This exercise finds the biaxial strain in the (001) plane giving Cs2SnI6 (Fm-3m) a strain normal to the plane of 0.9 %, within 0.2 %. All runs are PBEsol calculations in the unnamed code. The calculations can be set up for the following settings and no others: -1.5, -0.75, +0.75 and +1.5 %.

At +0.75 %, the first calculation yields -0.9 %. So far the result is too low. We know that a crystal that is stretched in a plane usually gets thinner across it. This points to -1.5 % as the next setting, which gives 1.8 %. The last two runs define a line that meets the target near -0.75 %. Running at -0.75 %, the nearest setting, gives 1.0 %. This meets the target of 0.9 % within the tolerance, and the search stops.

The table below lists all runs described above, in the order in which they were made.

| strain (%) | normal strain (%) |
|---|---|
| 0.75 | -0.9 |
| -1.5 | 1.8 |
| -0.75 | 1.0 |